Which of 11 crystals that contain antimony has a longitudinal speed of sound of 4.901 km/s, within 0.100 km/s? The longitudinal speed of sound is calculated for one candidate at a time with r2SCAN in VASP 6.6.1.

The table below lists the volume per atom of each candidate, taken from previous calculations.

| candidate | structure | volume per atom (Å³) |
|---|---|---|
| NaSbO3 | cubic perovskite | 11.877 |
| AlIn3SbP3 | Amm2 | 26.521 |
| Al3SbAs2 | I-4m2 | 24.968 |
| AlIn3Sb2P2 | Amm2 | 28.721 |
| In2BiSb | P-4m2 | 36.877 |
| YNiSb | half-Heusler | 21.166 |
| AlSbO4 | I-4 | 19.055 |
| CsHgSb | P6_3/mmc | 40.835 |
| GaBSb2 | P-4m2 | 23.200 |
| Al3GaSb2As2 | Cmm2 | 26.001 |
| In3SbP2 | P3m1 | 28.744 |

The selection is guided by a trend seen in earlier results for crystals that contain antimony: those with a larger volume per atom tend to have a lower longitudinal speed of sound. The first result, for In3SbP2, is 4.302 km/s. The result is too low, so a crystal with a smaller volume per atom is taken next: Al3SbAs2, with a volume per atom of 24.968 Å³. It gives 5.591 km/s. The straight line through the two most recent results reaches the target near a volume per atom of 26.989 Å³. AlIn3SbP3, with 26.521 Å³, is the closest candidate left. Its result is 4.879 km/s. Since the value is sufficiently close to the target of 4.901 km/s, this is the crystal that was being looked for. The search required three runs.